We look for the strain along [100] under uniaxial stress at which Zr3HfS8 (P1) has a volume per atom of 20.479 Å³, within 0.008 Å³. The runs use CHGNet 0.3.0 in the chgnet package. The search is limited to -2.4, -1.6, -0.8 and 0 %. Runs at other settings are not possible.

We start at 0 %. The result is 20.634 Å³. The value so far is too high. Since stretching a crystal usually gives it more volume, the next setting is -0.8 %. It gives 20.583 Å³.

A straight line through the last two points gives about -2.43 %. The nearest available setting is -2.4 %. It yields 20.480 Å³. That matches 20.479 Å³ within the tolerance, and the search is done.